For Ce2HfO6 (P-3m1), we look for the strain along [0001] under uniaxial stress that brings the volume per atom to 12.743 Å³, within 0.005 Å³. Each setting is calculated with LAK, using VASP 6.6.1. Possible runs are restricted to the settings -3, -2, -1 and 0 %.

A first calculation at 0 % gives 12.811 Å³.

Current value: too high. Because stretching a crystal usually gives it more volume, the search moves toward −1 %. Result: 12.776 Å³.

From the last two results, a straight line meets the target at roughly −1.9 %. The run at −2 %, the closest available, gives 12.742 Å³.

The result falls within the tolerance. No further runs are needed.

The following table sets out each of these runs in the order in which it was made.

| strain (%) | volume per atom (Å³) |
|---|---|
| 0 | 12.811 |
| −1 | 12.776 |
| −2 | 12.742 |